This section searches 13 crystals that contain aluminium for a band gap of 8.235 eV, with a tolerance of 0.100 eV. The band gap of each candidate is computed in turn with GPAW at the r2SCAN level. For each candidate, the formation energy is already known from earlier calculations and is shown in the table.

```
candidate          formation energy (eV/atom)
RbAlF4 (Pmmn)                           -3.62
YSc4Al2N7 (Cm)                          -1.80
TiAl (P4/nmm)                           -0.19
La2ScAl3O9 (Cmmm)                       -3.42
Al4CoPtIr2 (Cmmm)                       -0.90
Al2SnPbO6 (R3)                          -2.26
Y2Sc2AlInN6 (Cm)                        -1.47
YScAlN3 (Amm2)                          -1.57
Al3GaIn2As6 (Cm)                        -0.51
AlPd4 (I4/m)                            -0.51
Ga3AlN4 (Pm-3m)                         -0.48
AlInGe4N2 (P-6m2)                        0.34
AlPtMo6 (P-4m2)                         -0.17
```

Earlier results for crystals that contain aluminium show that those with a higher formation energy mostly have a smaller band gap. This was used to guide the choice. The first calculation is for TiAl and gives 0.000 eV. The result is too low, so a crystal with a lower formation energy is chosen next: RbAlF4, with -3.62 eV/atom. It gives 8.262 eV. This crystal is therefore the one that was looked for.